Finding the right biaxial strain in the (001) plane for a chosen mean nearest-neighbour distance in W3Mo3B2P2 (Amm2)

We look for the biaxial strain in the (001) plane that gives W3Mo3B2P2 (Amm2) a mean nearest-neighbour distance of 2.249 Å, within 0.002 Å. Each run is a PBEsol calculation in GPAW. Runs were possible at a fixed set of settings only. These were -2, -1, 0, +1 and +2 %.

At 0 %, the calculation gives 2.256 Å.
That is too high. One run does not show which way to go, so we try +2 %. It gives 2.245 Å.
A straight line through the last two runs hits the target at about +1.3 %. The nearest available setting is +1 %. It gives 2.249 Å.
That meets the target of 2.249 Å, so the search is over.